**Adjusting the strain along [001] under uniaxial stress to set the uniaxial stress of ScTaO4 (Pnc2)**

Using MACE-MPA-0 in MACE, we seek the strain along [001] under uniaxial stress for which the uniaxial stress of ScTaO4 (Pnc2) comes to 1.38 GPa, allowing a tolerance of 0.30 GPa. Runs were possible at -1.6, -0.8, +0.8 and +1.6 % and at no other settings, which limits the question to these points.

We begin at −1.6 %, which yields −2.60 GPa.

The value so far was too low. Because more stretching needs more tensile stress, the next run used +0.8 %, which gave 1.24 GPa. The result falls within the tolerance, which ends the search after two runs.